Finding the strain along [010] under uniaxial stress at which Al8Sb4As3P (C2) reaches a given minimum direct gap

The target is a minimum direct gap of 1.116 eV for Al8Sb4As3P (C2), within 0.010 eV, and the setting to find is the strain along [010] under uniaxial stress. The runs used PBEsol in VASP 6.6.1. Settings other than -1.5, -0.75, 0, +0.75 and +1.5 % cannot be run.

At −1.5 %, the first run gives 0.994 eV.

With the first run at the limit of the range giving a value that was too low, every remaining setting lies on one side of it. Next in line was 0 %, which gave 1.118 eV.

This lies within the tolerance of the target, which ends the search.